This search covers 11 crystals that contain potassium. It seeks a minimum direct gap of 2.66 eV (tolerance 0.10 eV) and calculates it with PBE in GPAW 26.7.0 for one candidate at a time. Before these calculations, each structure was relaxed with PBEsol. The candidates and their known mean atomic masses:

```
candidate         mean atomic mass (u)
K2Te3 (Pnma)                        92
KLiTa2O6 (R32)                      50
KNaTiO3 (C2/c)                      26
KNaF2 (R-3m)                        25
KInBrCl (P4mm)                      67
K2LuAuI6 (Fm-3m)                   121
K2TiSb2S6 (P-3)                     51
KHf2BiO6 (Amm2)                     70
K2LuAgI6 (Fm-3m)                   112
K2CuBiI6 (Fm-3m)                   111
KSn2BiO6 (Amm2)                     58
```

The choice is guided by earlier results for crystals that contain potassium: where the mean atomic mass is higher, the minimum direct gap is mostly smaller.

1. The search starts with K2TiSb2S6, which gives 0.82 eV.
2. Too low, so next is KNaTiO3, with its lower mean atomic mass (26 u). It comes out at 3.75 eV.
3. Above the target. A higher mean atomic mass is tried with KLiTa2O6 (50 u), which gives 2.61 eV.

With this result the search is complete: this crystal meets 2.66 eV.